The question is which of the 10 crystals that contain indium reaches a band gap of 0.81 eV within 0.06 eV. Each candidate gets its own calculation with PBEsol in Quantum ESPRESSO. All calculations start from structures relaxed with PBE. The mean atomic mass of each candidate is listed below. These values are already known.

\begin{tabular}{lrr}
\hline
candidate & structure & mean atomic mass (u) \\
\hline
GaIn3N4 & Pm-3m & 58.8 \\
In2TeC & R3m & 92.3 \\
NbV2In & Ama2 & 77.4 \\
Al5In3O12 & P1 & 33.6 \\
AlInP2 & R3m & 50.9 \\
ScInN2 & Cm & 46.9 \\
InAg2 & Pmm2 & 110.2 \\
Ga2InAs3 & Imm2 & 79.8 \\
ScInCu2O4 & P-31m & 43.9 \\
AlGaIn2Se6 & Cm & 80.0 \\
\hline
\end{tabular}

For crystals that contain indium, earlier results link mean atomic mass and band gap. A higher mean atomic mass usually comes with a smaller band gap. The next candidate is chosen on this basis.

1. The first calculation, for Ga2InAs3, gives 0.00 eV.
2. That is too low. The next candidate has a lower mean atomic mass. It is GaIn3N4, at 58.8 u, and it gives 0.00 eV.
3. Since this falls short of the target, the search moves to a lower mean atomic mass. Al5In3O12 has 33.6 u and gives 2.61 eV.
4. The linear estimate from the last two results is a mean atomic mass of about 51.0 u. Among the remaining candidates, AlInP2 is nearest, with 50.9 u. The result is 1.29 eV.

The search ends without a match. The results so far and the rule behind the search put the wanted mean atomic mass between 50.9 u and 58.8 u. No untried candidate falls in that range. The closest result was for AlInP2, at 1.29 eV.